Among 15 crystals that contain caesium, we look for a volume per atom of 18.56 Å³, give or take 0.90 Å³. The candidates are calculated one after another using PBE in VASP. Here are the candidates together with their known mean atomic mass.

```
candidate,structure,mean atomic mass (u)
Cs2Au2I3Cl3,Fmm2,114.7
CsC8,Fddd,25.4
Cs2Zn3N2O,P6/mmm,63.2
Cs2MoBr3Cl3,R3m,78.6
Cs3As5O9,P31m,54.0
CsRbSiF6,F-43m,40.1
CsLaNb2O7,P4/mmm,51.8
CsLiSO,P3m1,47.0
Cs2BiSbO4,C2,82.6
CsP4F13,I-4,28.0
CsCaMn4As4,P4/mmm,69.2
Cs2CdPbBr5Cl,P4/mmm,102.0
CsLaCl4,R-3m,68.9
Cs2WCl2F4,P4/mmm,66.3
Cs2CdMoF6,Fm-3m,58.8
```

Earlier results for crystals that contain caesium show that those with a higher mean atomic mass mostly have a larger volume per atom. We use this to guide the choice. The first candidate is CsCaMn4As4, with a volume per atom of 22.12 Å³. Since the result is above the target, we pick a crystal with a lower mean atomic mass, namely Cs2CdMoF6 (58.8 u). It gives 24.76 Å³. With Cs2CdMoF6, the result went the wrong way, so the mean atomic mass clearly is not the whole story. We keep searching. Since the result is above the target, we pick a crystal with a lower mean atomic mass, namely CsLiSO (47.0 u). It gives 26.30 Å³. The rule of thumb does not hold for CsLiSO, whose result moved away from the target. Other factors besides the mean atomic mass matter, so we carry on. Since the result is above the target, we pick a crystal with a lower mean atomic mass, namely CsC8 (25.4 u). It gives 14.49 Å³. From a straight line through the last two points, the target should sit at a mean atomic mass of about 32.8 u. CsP4F13, at 28.0 u, is the closest one left and gives 18.89 Å³. That matches the target of 18.56 Å³, so this is the crystal we were looking for, found after five runs.